## Finding the right mean nearest-neighbour distance among crystals of space group Pmm2 that contain phosphorus

Which of 12 crystals of space group Pmm2 that contain phosphorus has a mean nearest-neighbour distance of 2.553 Å, within 0.007 Å? We calculate the mean nearest-neighbour distance for one candidate at a time with PBEsol in VASP.

For guidance, the table below gives the known mean atomic mass of every candidate.

| candidate | mean atomic mass (u) |
|---|---|
| AlInAsP | 61.9 |
| AlGaAsP | 50.7 |
| AlTlAsP | 84.3 |
| TaNbAsP | 94.9 |
| InTlPt10AsP | 169.7 |
| GaIn3As3P | 83.7 |
| LuGaAsP | 87.6 |
| Al8As7P | 48.2 |
| Al2In2AsP3 | 56.4 |
| Al2InBSb2P2 | 60.6 |
| Al4BiSbP2 | 62.6 |
| GaAlP2 | 39.7 |

Earlier results for crystals of space group Pmm2 that contain phosphorus show that those with a higher mean atomic mass mostly have a larger mean nearest-neighbour distance, which helps guide the choice here.

We begin with AlTlAsP, whose mean nearest-neighbour distance comes out as 2.466 Å. The value falls short, so we move to TaNbAsP, with a higher mean atomic mass of 94.9 u, and obtain 2.539 Å. Since the result is below the target, the next candidate should have a higher mean atomic mass. We pick InTlPt10AsP (169.7 u), which gives 2.548 Å. That settles it: this is the crystal the search set out to find.